The task is to find, among 12 crystals that contain aluminium, one with a mean nearest-neighbour distance of 2.5526 Å, to within 0.0300 Å. Each candidate needs its own PBEsol calculation in VASP 6.6.1. For each candidate you already know the mean atomic mass, as listed here.

```json
[
  {"candidate": "Li2AlPt (F-43m)", "mean atomic mass (u)": 59},
  {"candidate": "Al6Ni5Rh (P4/mmm)", "mean atomic mass (u)": 47},
  {"candidate": "BaAlPb (P-6m2)", "mean atomic mass (u)": 124},
  {"candidate": "AlGa2BAs2N2 (Pm)", "mean atomic mass (u)": 44},
  {"candidate": "Sc2AlInN4 (Fmmm)", "mean atomic mass (u)": 36},
  {"candidate": "AlAgPt2F12 (P-1)", "mean atomic mass (u)": 47},
  {"candidate": "Mg4AlInB12 (Immm)", "mean atomic mass (u)": 20},
  {"candidate": "Hf6AlSiC4 (P-6m2)", "mean atomic mass (u)": 98},
  {"candidate": "Y6AlGaC2 (P4/mmm)", "mean atomic mass (u)": 65},
  {"candidate": "RbKAl2H8 (Cmmm)", "mean atomic mass (u)": 16},
  {"candidate": "Al3GaSe6 (R-3)", "mean atomic mass (u)": 62},
  {"candidate": "Al2CuPt (P3m1)", "mean atomic mass (u)": 78}
]
```

Earlier results for crystals that contain aluminium show that a higher mean atomic mass mostly goes with a larger mean nearest-neighbour distance. We use this to choose the next candidate.

RbKAl2H8 comes first, with a mean nearest-neighbour distance of 1.8974 Å.

That is too low, so the next candidate has a higher mean atomic mass: Y6AlGaC2, with 65 u. It gives 2.6079 Å.

The last two points suggest, on a straight line, a mean atomic mass of roughly 61 u. Among the remaining crystals Al3GaSe6 is closest, at 62 u. Its result is 2.5476 Å.

The value is close enough to 2.5526 Å, so this crystal is the answer.